Reaching a target in-plane stress in ScAlN2 (P3m1) by adjusting the biaxial strain in the (0001) plane

Using PBE in Quantum ESPRESSO 7.5, we look for the biaxial strain in the (0001) plane that brings the in-plane stress of ScAlN2 (P3m1) to −3.94 GPa, with a tolerance of 0.70 GPa. The available settings are limited to -3, -1.5, +1.5 and +3 %.

We start at −3 % and get −8.12 GPa. Our current value is too low, and more stretching needs more tensile stress. The search therefore moves to −1.5 %, which gives −3.72 GPa. The result is close enough to the target, so we are done after two runs.